# Adjustment of number of layers to reach a target electron affinity in HfSe2 (CdI2 type)

The search concerns HfSe2 (CdI2 type) and asks which number of layers brings its electron affinity to 4.71 eV, within 0.01 eV. The answer is obtained from HSE06@PBE calculations in GPAW. All calculations used structures that had previously been relaxed with PBE+D3(BJ). Calculations are available only at 1, 2, 3 and 4 layers.

The first run, at 2 layers, gives 4.67 eV.

Since the result falls short of the target and the direction of the dependence is not yet known, a further run follows at 1 layer. The result there is 4.60 eV.

The result moved the wrong way. A run at 4 layers, on the opposite side, gives 4.73 eV.

With the target enclosed by the runs at 2 layers and 4 layers, the next calculation is placed between them, at 3 layers. It yields 4.71 eV.

This lies within the tolerance, and no further runs are required.